The task is to pick out, from 11 crystals of three elements, a crystal whose Debye temperature is 280.1 K within 20.0 K. Candidates are run one after another with LDA in the unnamed code.

Volume per atom for each candidate, from earlier calculations:

| candidate | volume per atom (Å³) |
|---|---|
| AlInO3 (cubic perovskite) | 9.6 |
| LaCo2Ge (R-3m) | 16.8 |
| NiCu2Hg (P4/mmm) | 12.7 |
| ZrSi3O8 (Cmmm) | 8.8 |
| Ba4I5Cl3 (Pm) | 34.7 |
| MgGeO3 (R-3) | 9.5 |
| Ba4SeS7 (P1) | 27.7 |
| RbAgF3 (cubic perovskite) | 15.4 |
| W3Mo5N8 (Pmm2) | 9.7 |
| CuGeAs (half-Heusler) | 16.8 |
| TiInN2 (P4/mmm) | 10.8 |

Earlier results for crystals of three elements show that those with a larger volume per atom mostly have a lower Debye temperature. Used this to choose the next candidate.

For Ba4SeS7, taken first, the calculated Debye temperature is 196.3 K. That is below the target. Moved to a smaller volume per atom with LaCo2Ge, at 16.8 Å³. Result: 296.6 K. This is the crystal sought (target 280.1 K). Search stopped after two runs.